The question is at which strain along [010] under uniaxial stress the density of Sc2GeTe2S2 (Imm2) reaches 4.79 g/cm³, within 0.01 g/cm³. Calculations with PBEsol in the unnamed plane-wave code answer it. Values can be obtained at -0.75, 0, +0.75 and +1.5 %, but not in between.

At 0 %, the first run gives 4.76 g/cm³.

The next run uses −0.75 % and gives 4.79 g/cm³. This choice follows from the last result, which was too low, and from the fact that stretching a crystal usually lowers its density. With this, the target is reached. Two runs were needed in total.